9 crystals of space group P-6m2 that contain oxygen. Looking for a transverse speed of sound of 4.6 km/s (within 0.1 km/s). One calculation per candidate, MACE-MPA-0 in MACE. Mean atomic mass for all candidates, known beforehand:

| candidate | mean atomic mass (u) |
|---|---|
| In2CuGeO6 | 46 |
| Sc2AlInO6 | 33 |
| ZnIn2GeO6 | 46 |
| Sc2AlGaO6 | 28 |
| AlGaIn2O6 | 42 |
| GaInCu2O4 | 47 |
| GaInBi2O6 | 70 |
| Sc2InCuO4 | 42 |
| YGaIn2O6 | 48 |

For crystals of space group P-6m2 that contain oxygen, a higher mean atomic mass mostly goes with a lower transverse speed of sound. That is from earlier results. We use it to pick the next candidate. Started with YGaIn2O6. Got 2.8 km/s. Under target, so lower mean atomic mass next. Candidate Sc2AlGaO6, mean atomic mass 28 u. Result: 4.6 km/s. That matches the target of 4.6 km/s. This is the crystal we looked for.